### Matching a target formation energy within a set of crystals that contain hafnium

We search 13 crystals that contain hafnium for one with a formation energy of −1.7181 eV/atom to within 0.0600 eV/atom, running PET-OMat-S calculations in UPET one candidate at a time. From earlier calculations we already know the mean nearest-neighbour distance of each candidate:

```
candidate            mean nearest-neighbour distance (Å)
Hf3TiN4 (Imm2)                                    2.2235
HfVS4 (P-4m2)                                     2.4512
Hf8Al3Ge (P422)                                   2.7966
HfTiCo2Si2 (P2_1/m)                               2.4179
HfW5Si9 (Fmm2)                                    2.5999
HfTa2C3 (Immm)                                    2.2533
ZrHfAlPd (F-43m)                                  2.8943
HfSi (P6_3/mmc)                                   2.6326
Hf3N4 (Fd-3m)                                     2.1163
HfNb2WN2 (P4mm)                                   2.1833
HfTi3Si4Ge4 (C2)                                  2.5892
HfNb2WSi4 (Pm)                                    2.5331
Hf2TiV2N5 (Immm)                                  2.1262
```

Earlier results give us a hint for crystals that contain hafnium. Those whose mean nearest-neighbour distance is larger mostly have a formation energy that is higher, so we pick candidates with that in mind.

First up is HfNb2WSi4. Its formation energy is −0.4757 eV/atom. We need to come down, so we try a smaller mean nearest-neighbour distance: Hf3N4 at 2.1163 Å, which gives −1.7246 eV/atom. This is close enough, so the search ends with this crystal after two runs.